# Searching among crystals that contain cobalt for a wanted longitudinal speed of sound

Target: a longitudinal speed of sound of 6.08 km/s, with a tolerance of 0.08 km/s. Candidates: 12 crystals that contain cobalt. Each is calculated in turn with PET-OMat-S in UPET.

We start from the volume per atom of each candidate, known from earlier calculations:

| candidate | volume per atom (Å³) |
|---|---|
| CoPt (P4/nmm) | 13.4 |
| Mn2Fe9Co (P-6m2) | 10.2 |
| CrCoB8 (C2/m) | 7.4 |
| Co4Ni2Ru (Cm) | 11.3 |
| MnFeCo3Pt3 (P4mm) | 13.2 |
| Co10NiIr (P3m1) | 11.3 |
| TiAl4CoNi2 (Pm) | 14.2 |
| CoCuSe2 (P3m1) | 20.1 |
| Co2Ni2Si3Ge (Pm) | 12.3 |
| Ta2CoNiSi2 (R3m) | 15.0 |
| Al2CoNi (R3m) | 12.8 |
| Co3Ni3Pt (R3m) | 11.8 |

For crystals that contain cobalt, earlier results show that the longitudinal speed of sound is mostly lower where the volume per atom is larger. We let this guide the search.

First up is TiAl4CoNi2, which gives 5.62 km/s. That's too low, so next is a crystal with a smaller volume per atom: CoPt, at 13.4 Å³. It gives 4.57 km/s. CoPt does not follow the rule of thumb: its result lies further from the target. Other things besides the volume per atom matter, and the search continues. Because the result is too low, Co10NiIr is calculated next. Its volume per atom of 11.3 Å³ is smaller, and it yields 5.45 km/s. A linear estimate based on the last two results gives a volume per atom of about 9.8 Å³. The closest remaining candidate, Mn2Fe9Co with 10.2 Å³, gives 6.14 km/s. This is the crystal we were looking for, so the search ends here.